For ZnS (wurtzite), the uniaxial strain along x is varied until the pressure comes to 1.3 GPa within 0.1 GPa. Method: PBE, program: the unnamed code. Runs are possible only at the following settings: -3, -2.4, -1.8, -1.2 and -0.6 %.

The first run is made at -1.2 %. Result: 0.8 GPa.

The value so far is too low. Since stretching a crystal lowers the pressure in it, the next setting was taken on the side this indicates: -1.8 %, which gave 1.3 GPa. This is within the tolerance, and the search ends.